Which of 12 crystals that contain boron has a minimum direct gap of 1.4 eV, within 0.1 eV? We calculate the minimum direct gap for one candidate at a time, using LAK in VASP 6.6.1. The table below lists the volume per atom of each candidate. These values come from earlier calculations.

| candidate | volume per atom (Å³) |
|---|---|
| Y3Al2BN6 (P3m1) | 13.9 |
| B2SbP (R3m) | 15.2 |
| GaBAs2 (R3m) | 18.9 |
| BP (wurtzite) | 11.8 |
| Al3BN4 (P3m1) | 9.4 |
| ScBN2 (P3m1) | 10.6 |
| B6O (R-3m) | 7.4 |
| In3BN4 (P3m1) | 13.8 |
| InBP2 (P-4m2) | 18.4 |
| Ga2InB2P5 (I-4m2) | 18.0 |
| AlIn2BN4 (Cm) | 11.9 |
| GaBP2 (P-4m2) | 16.1 |

Earlier results for crystals that contain boron show a trend. Those with a larger volume per atom mostly have a smaller minimum direct gap. I used this to choose the next candidate.

1. We start with Y3Al2BN6. The result is 2.3 eV.
2. The value is too high, so the next crystal needs a larger volume per atom. We try GaBP2 (16.1 Å³) and get 1.3 eV.

The value is close enough to 1.4 eV. This crystal is the answer.